Which of 12 crystals with the zinc-blende structure has an elastic constant C11 of 67.4 GPa, within 5.0 GPa? We calculate the elastic constant C11 candidate by candidate with vdW-DF-cx in SIESTA. The table below lists the mean nearest-neighbour distance of each candidate from earlier calculations.

| candidate | mean nearest-neighbour distance (Å) |
|---|---|
| CdSe | 2.636 |
| HgSe | 2.648 |
| InP | 2.569 |
| ZnSe | 2.446 |
| TaGe | 2.509 |
| GePb | 2.771 |
| SnC | 2.206 |
| GeSn | 2.679 |
| SiGe | 2.425 |
| ZnO | 1.986 |
| InAs | 2.663 |
| SiC | 1.901 |

Among crystals with the zinc-blende structure, a larger mean nearest-neighbour distance has mostly gone together with a lower elastic constant C11 in earlier results, and the search makes use of this.

Candidate one is ZnO, which yields 198.3 GPa. To lower the result, we pick SiGe, whose mean nearest-neighbour distance is larger at 2.425 Å. The calculation gives 128.3 GPa. Since the result is too high, we go to a larger mean nearest-neighbour distance: CdSe, at 2.636 Å, gives 68.4 GPa. The value meets the target of 67.4 GPa within the tolerance, so this crystal is the one we want.